The question here: at what share of Be replaced by Zn does the maximum zone-centre vibration frequency of BeO (wurtzite) reach 853 cm⁻¹, within 20 cm⁻¹? We answer it with PBE calculations in VASP 6.6.1. Keep in mind that the runs are limited to 0, 16.7, 50, 83.3 and 100 %.

Our first calculation is at 16.7 %, and it gives 811 cm⁻¹.

This lies below the target. To see which way the value moves, we run at 83.3 % as well and get 667 cm⁻¹.

That step went the wrong way, so we try 0 %, on the other side. It gives 860 cm⁻¹.

That meets the target, so we stop after three runs.

Interpolated between the runs, the setting for exactly 853 cm⁻¹ comes out near 2.4 %.